### Required pressure for a given minimum direct gap of Sn2Se3S (P3m1)

For Sn2Se3S (P3m1) I looked for the pressure that gives a minimum direct gap of 0.865 eV, accepting a deviation of up to 0.010 eV. The calculations were done with PBE+D3(BJ) in VASP. Only the following settings can be run: 0, 1.5, 3 and 4.5 GPa.

My first setting was 0 GPa, which gives 0.918 eV.

The first run was at the end of the setting range, and its value was too high. With only one direction left, I moved to 1.5 GPa, which gave 0.865 eV. That is within tolerance, so I stopped there.